Strain along [1-100] under uniaxial stress required for a target density in NbWTe4 (P-6m2)

Task: find the strain along [1-100] under uniaxial stress at which the density of NbWTe4 (P-6m2) reaches 8.30 g/cm³, within 0.01 g/cm³. Calculations with rev-vdW-DF2 in VASP 6.6.1 answer this. Permitted settings for the runs are -2, -1, 0, +1 and +2 %. Intermediate values are not available.

Starting at 0 % gives 8.38 g/cm³. Stretching a crystal usually lowers its density. As the value is too high, +2 % is the next setting to try. It gives 8.30 g/cm³. With this result inside the tolerance, the search ends. It took two runs.